The question is which of 14 films that contain tin has a surface energy of 0.33 J/m², within 0.04 J/m². The surface energy is calculated with r2SCAN in the unnamed plane-wave code, one candidate at a time.

Earlier calculations give the mean nearest-neighbour distance of each candidate, listed in the table below.

```
candidate,crystal structure,film,mean nearest-neighbour distance (Å)
Cu3Sn(001),Pmmn,9.6 Å,2.57
IrSnSe(001),P2_1/c,8.9 Å,2.48
BeSnAs2(110),I-42d,4.0 Å,2.29
AgSnBi(10-11),R-3m,11.5 Å,2.87
Na6ZnSn2(010),C2/m,5.5 Å,2.84
Mg2SnO4(100),Pbam,7.8 Å,1.98
NaSnP(11-20),P6_3mc,5.9 Å,2.63
CdSnO3(11-20),R3c,11.1 Å,2.06
SrSnS3(010),Pnma,5.8 Å,2.53
Au9HgSn2(100),C2,8.7 Å,2.72
CuSn4(110),Ccce,8.3 Å,2.63
BeAg2SnS4(100),I-4,8.4 Å,2.21
HfSnO4(100),Cmmm,10.2 Å,2.02
InSn(010),Cmme,6.9 Å,3.18
```

Within films that contain tin, those with a larger mean nearest-neighbour distance have mostly shown a lower surface energy in earlier results, and the selection follows this rule. First, BeSnAs2(110) is calculated, giving a surface energy of 0.68 J/m². The value is too high, which points to a larger mean nearest-neighbour distance. The next candidate, SrSnS3(010) at 2.53 Å, gives 0.50 J/m². From a linear estimate, the target should correspond to a mean nearest-neighbour distance of about 2.76 Å. Next is Au9HgSn2(100), whose mean nearest-neighbour distance of 2.72 Å is nearest to that, giving 0.49 J/m². The next candidate, Na6ZnSn2(010), has a larger mean nearest-neighbour distance of 2.84 Å, chosen because the last result was too high. Its result is 0.33 J/m². This is the crystal sought, and the search ends.